This search concerns W3Se2S4 (single layer): which biaxial strain in its plane brings its band gap to 1.148 eV, within 0.030 eV? Each run is a calculation with LDA in Quantum ESPRESSO. The structures used were those relaxed previously with r2SCAN, a separate method. Runs can be carried out at the following settings only: -1.2, 0, +1.2 and +2.4 %.

The first run, at 0 %, gives 1.701 eV. The result exceeds the target. To find which way to go, a further run is made at -1.2 %, which gives 1.845 eV.

Going the other way, to +2.4 %, gives 1.152 eV. Since this is within the tolerance, the search is closed, having taken three runs in total.